Our aim is a crystal with an electron affinity of 3.18 eV, within 0.04 eV, among 10 sheets that contain hafnium. We calculate candidates one after the other with LDA in Quantum ESPRESSO 7.5. The following table collects the mean nearest-neighbour distance of the candidates from earlier calculations.

\begin{tabular}{lrr}
\hline
candidate & form & mean nearest-neighbour distance (Å) \\
\hline
Hf2Se3S & single layer & 2.5879 \\
ZrHfS4 & single layer & 2.5197 \\
ZrHfN2Cl2 & single layer & 2.2992 \\
HfSe2 & single layer & 2.6409 \\
HfS2 & parallel, S over S & 2.5048 \\
Hf4Se5S3 & single layer & 2.5631 \\
ZrHfBr2N2 & single layer & 2.3528 \\
ZrHfI2N2 & single layer & 2.4269 \\
HfO2 & single layer & 2.0773 \\
Hf4SeS7 & single layer & 2.5225 \\
\hline
\end{tabular}

Earlier results for sheets that contain hafnium show that those with a larger mean nearest-neighbour distance mostly have a larger electron affinity, and this guides the choice.

The first candidate is Hf2Se3S, and its electron affinity comes out at 5.31 eV.

The last value lies above the target, so the next candidate needs a smaller mean nearest-neighbour distance. We choose HfO2 (2.0773 Å), which gives 3.19 eV.

This crystal is the one the search looks for, so it ends here.